# Minimum direct gap of SrF2 (fluorite) as a function of biaxial strain in the (110) plane

For SrF2 (fluorite), the minimum direct gap depends on the biaxial strain in the (110) plane. Using HSEsol in VASP 6.6.1, we search for the biaxial strain in the (110) plane that gives 9.04 eV, within 0.01 eV. The crystal structures were relaxed beforehand with PBEsol. Consider only -0.5, 0, +0.5 and +1 %, since runs at any other setting are not possible here.

The first run, at -0.5 %, gives 9.10 eV.

At the outermost setting the value is too high. The remaining candidates all lie on one side, and the next is +0.5 %. This run gives 9.04 eV.

The value is accepted. In total, two runs were made.